Among 13 crystals of four elements, the search looks for one with an effective hole mass of 0.587 mₑ, within 0.060 mₑ. Each candidate is calculated separately with LDA in VASP 6.6.1.

The following table lists the minimum direct gap for each candidate, taken from earlier calculations.

| candidate | structure | minimum direct gap (eV) |
|---|---|---|
| Y2ScInN4 | R-3m | 1.366 |
| Zn4Si3GeAs8 | P-4 | 0.812 |
| GaInBN3 | P3m1 | 0.918 |
| AlInAsP | Pm | 0.963 |
| Mg3Cd5Te6Se2 | R3m | 0.543 |
| AlGaBN3 | P3m1 | 3.616 |
| La2ScAlO6 | P-6m2 | 3.307 |
| Cd4SnSeS4 | I-4m2 | 0.788 |
| CaHfAl2O6 | R32 | 3.969 |
| Zn3Cd2Te4Se | Imm2 | 0.743 |
| Al3SbAsP | Imm2 | 1.104 |
| HfTi2Pb3O9 | Cm | 2.314 |
| Zr2HfTiO8 | Pmm2 | 2.815 |

Among crystals of four elements, a larger minimum direct gap mostly goes with a larger effective hole mass, according to earlier results. This guides the choice of candidates. The first run, for Mg3Cd5Te6Se2, yields an effective hole mass of 0.258 mₑ. With the value too low, Al3SbAsP follows, with a larger minimum direct gap of 1.104 eV. It yields 0.240 mₑ. The rule of thumb fails for Al3SbAsP, whose result is further from the target. Other factors besides minimum direct gap play a part, and the search continues. To raise the result, the search moves to a larger minimum direct gap, choosing Y2ScInN4 (1.366 eV). Its result is 0.549 mₑ. With this value inside the tolerance, the crystal is the one sought, and the workflow finishes after three runs.